Aim: among 16 crystals that contain germanium, find one with an elastic constant C44 of 25.41 GPa (tolerance 3.00 GPa). Each candidate is calculated in turn with optB88-vdW, using CP2K. Earlier calculations already give the mean nearest-neighbour distance of every candidate. Listed below.

```
candidate      structure  mean nearest-neighbour distance (Å)
SiGe         zinc blende                               2.4330
Ge3I4Br2           P-3m1                               3.0112
GeSb2Te2S2           R3m                               2.8614
GeSnN2              R-3m                               2.3435
Al2Ge2Te5          P-3m1                               2.9024
ZnGeP2             I-42d                               2.3775
TiPdGe      half-Heusler                               2.5893
CdGeAs2            I-42d                               2.5489
Ge3I5Br             P3m1                               3.0349
Y2Ge2Te5           P-3m1                               3.0255
HfGeN2              R-3m                               2.2854
GeSn2Te2Se         P-3m1                               3.0787
ZrGeN2              R-3m                               2.3129
Ge3N4              Fd-3m                               1.9574
SiGe                R-3m                               2.3951
GeIBr               P3m1                               2.9366
```

Guide for the search: among crystals that contain germanium, the mean nearest-neighbour distance and the elastic constant C44 have mostly moved in opposite directions in earlier results, a larger mean nearest-neighbour distance going with a lower elastic constant C44. Began with Ge3I4Br2 and got 6.09 GPa. Going to a smaller mean nearest-neighbour distance because the value is too low: GeSb2Te2S2, mean nearest-neighbour distance 2.8614 Å, result 25.57 GPa. Match found: this is the crystal that was looked for. Search closed.